The question considered here is which biaxial strain in the (100) plane gives Sr3HfTi2O9 (P4/mmm) a mean nearest-neighbour distance of 2.1052 Å, to within 0.0010 Å. It is answered with PBEsol calculations carried out in VASP 6.6.1. The set of settings at which calculations were possible is limited to -1, -0.5, 0, +0.5 and +1 %.

Calculated at 0 %, the value is 2.1197 Å. The value obtained so far is too high. Since stretching a crystal usually moves its atoms apart, the next run uses -0.5 %, which gives 2.1124 Å. Drawing a straight line through the two most recent results suggests about -0.99 %. The run is therefore made at -1 %, the nearest available setting, and yields 2.1051 Å. Since this agrees with the target of 2.1052 Å to within the tolerance, the search concludes after three runs.